### Finding the share of Sr replaced by Ba that gives NaSrP (P-62m) a target volume per atom

For NaSrP (P-62m), the share of Sr replaced by Ba is varied until the volume per atom reaches 27.50 Å³ within 0.10 Å³. All runs use PBEsol in the unnamed code. Calculations can be performed at 0, 33.3, 66.7 and 100 % only.

Starting at 33.3 %, the run returns 25.63 Å³. This is too low, and one run does not show which way to go. A second run at 100 % gives 27.48 Å³. This value is close enough to the target, and the search stops here.